One candidate at a time, PBE runs in VASP look for a crystal among 9 crystals of three elements with a minimum direct gap of 0.492 eV, within 0.060 eV.

Known mean atomic mass of the candidates:

| candidate | mean atomic mass (u) |
|---|---|
| Zr2TiO6 (Immm) | 36.26 |
| LiBeBi (P4/nmm) | 74.98 |
| MgAl2O4 (Imma) | 20.32 |
| NaAu3Se2 (P-3m1) | 128.64 |
| Pb5SeS4 (R-3m) | 124.32 |
| CsReSe4 (I4_1/amd) | 105.83 |
| HfGeO4 (Pmn2_1) | 52.52 |
| K4P3Br3 (Cm) | 48.90 |
| ScInN2 (Pmmn) | 46.95 |

For crystals of three elements, earlier results suggest that the minimum direct gap is mostly smaller where the mean atomic mass is higher, so the choice follows the mean atomic mass. First candidate: K4P3Br3, with a minimum direct gap of 1.898 eV. To come down, the next choice is CsReSe4, whose mean atomic mass of 105.83 u is higher. It gives 0.660 eV. Linear estimate: a mean atomic mass of about 113.56 u. Nearest remaining candidate Pb5SeS4 (124.32 u), result 0.472 eV. That matches the target of 0.492 eV, so this is the crystal sought, found after three runs.